Sought: the biaxial strain in the (0001) plane at which W2Te2SeS (P3m1) has a band gap of 0.71 eV, within 0.02 eV. Calculated with HSE06@PBE in GPAW 26.7.0. Before these calculations, each structure was relaxed with r2SCAN+D3(BJ). No settings other than -3, -1.5, 0, +1.5 and +3 % are available for runs.

Starting at 0 % gives 0.90 eV. The result lies above the target, and a single run gives no direction. The run at +3 % gives 0.55 eV. A straight line through the last two runs reaches the target at about +1.6 %. The nearest available setting, +1.5 %, gives 0.72 eV. This is within the tolerance. The search is complete after three runs.

The following table collects the runs in the sequence in which they were performed.

| strain (%) | band gap (eV) |
|---|---|
| 0 | 0.90 |
| 3 | 0.55 |
| 1.5 | 0.72 |